## Target minimum direct gap for B2SbAs (P-4m2) through adjustment of the pressure

The question here is at which pressure the minimum direct gap of B2SbAs (P-4m2) reaches 0.98 eV, within 0.01 eV. We answer it with r2SCAN calculations in VASP. Only the settings 0, 4, 8 and 12 GPa can be computed, and the search is restricted to these values.

The first run, at 0 GPa, gives 1.02 eV.

Because the first run already sat at the end of the range and came out too high, every remaining setting lies on one side of it. We therefore continued with 8 GPa and obtained 0.95 eV.

Drawing a straight line through the last two results, we expect the target at about 4.6 GPa. The nearest setting we can use is 4 GPa, and it gives 0.98 eV.

With this result inside the tolerance, the search is complete. It took three runs in total.